At which biaxial strain in the (001) plane does the density of Al8Cu2PtRu (C222) reach 6.01 g/cm³, within 0.01 g/cm³? Calculations with r2SCAN in VASP answer this. The calculations are limited to -2.25, -1.5, -0.75 and 0 %.

First result: 5.86 g/cm³, at 0 %. -1.5 % is run next, because the value is too low and stretching a crystal usually lowers its density. It gives 5.95 g/cm³.

From a straight line through the last two runs, the estimate is -2.50 %. The run at -2.25 %, nearest to it, gives 6.01 g/cm³. This lies close enough to the target of 6.01 g/cm³, and the search is complete after three runs.